We search among 8 crystals that contain calcium for one with a minimum direct gap of 1.8 eV within 0.1 eV, computing one candidate at a time with PBE+D3 in Quantum ESPRESSO.

The candidates and their known mean atomic mass are:

```
candidate  structure  mean atomic mass (u)
K2CaC2O6        R-3m                 21.66
RbCaInP2       P-4m2                 60.46
CaCd2As2       P-3m1                 82.95
CaS        rock salt                 36.07
CaSe       rock salt                 59.52
CaCO3           R-3c                 20.02
Ca3PN          Pm-3m                 33.04
CaHBr         P4/nmm                 40.33
```

Among crystals that contain calcium, a higher mean atomic mass has mostly gone together with a smaller minimum direct gap in earlier results, and the search makes use of this.

1. The search opens with CaHBr. Its minimum direct gap is 4.0 eV.
2. The result lies above the target. We move to a higher mean atomic mass and choose RbCaInP2 (60.46 u), which yields 1.0 eV.
3. A linear estimate from the last two results places the target near a mean atomic mass of 55.09 u. We take CaSe, the closest remaining candidate at 59.52 u, and obtain 3.0 eV.

We end the search after three runs with no crystal found. Applied to the values obtained, the rule that guides the search requires a mean atomic mass between 59.52 u and 60.46 u. All untried candidates lie outside this window. The closest value is RbCaInP2's, 1.0 eV.